### A target maximum zone-centre phonon frequency without LO shift among crystals of space group P-3m1

We look among 13 crystals of space group P-3m1 for one whose maximum zone-centre phonon frequency without LO shift is 629 cm⁻¹, to within 20 cm⁻¹. Each candidate is calculated separately with r2SCAN+rVV10 in the unnamed code. Here is the volume per atom of each candidate, known from earlier calculations:

| candidate | volume per atom (Å³) |
|---|---|
| W2SeS3 | 18.73 |
| NiO2 | 9.61 |
| NbSnS4 | 21.25 |
| Zr2Hf3Se10 | 25.39 |
| YAl2N3 | 10.29 |
| YSc2N3 | 12.37 |
| NbPt3S8 | 19.62 |
| YIn2N3 | 13.17 |
| GaInCu2O4 | 12.14 |
| YGa2N3 | 11.04 |
| PtSnTe4 | 28.07 |
| Ga2CuS4 | 19.55 |
| TiSnS4 | 21.28 |

The choice is guided by earlier results for crystals of space group P-3m1, in which a larger volume per atom mostly meant a lower maximum zone-centre phonon frequency without LO shift.

The first run, for YAl2N3, gives 740 cm⁻¹. Since that is too high, we pick a crystal with a larger volume per atom, namely YIn2N3 at 13.17 Å³. It gives 586 cm⁻¹. Linear estimate from the last two results: a volume per atom of about 12.37 Å³. The closest remaining candidate is YSc2N3 (12.37 Å³). Result: 639 cm⁻¹. YSc2N3: 639 cm⁻¹, on target. In total, three runs.